The aim was a maximum zone-centre phonon frequency without LO shift of 725.8 cm⁻¹ for AlN (wurtzite), within 1.0 cm⁻¹, by adjusting the biaxial strain in the (10-10) plane. All runs were LDA calculations in Quantum ESPRESSO 7.5. Bear in mind that the only settings available for runs are -0.8, 0, +0.8 and +1.6 %.

Starting at 0 %, I obtained 736.1 cm⁻¹. Since the result is above the target and one run says nothing about the direction, I ran a second calculation at +0.8 %, which came to 726.1 cm⁻¹. That falls within the tolerance, so no further runs were needed.